Adjusting the lattice parameter a of CdF2 (fluorite) by pressure

This section follows a search for the pressure at which the lattice parameter a of CdF2 (fluorite) equals 5.338 Å within 0.003 Å, using PET-MAD-S 1.6 in UPET 0.3.1. It is worth keeping in mind that the runs are limited to a fixed set of settings, namely 0, 1.5, 3 and 4.5 GPa.

The search begins at 1.5 GPa, where the value is 5.359 Å.

As pressure usually shortens the lattice parameters, and the present value is too high, the search moves towards 3 GPa. With this setting we obtain 5.338 Å.

The result therefore meets the target of 5.338 Å within the tolerance, and we end the search.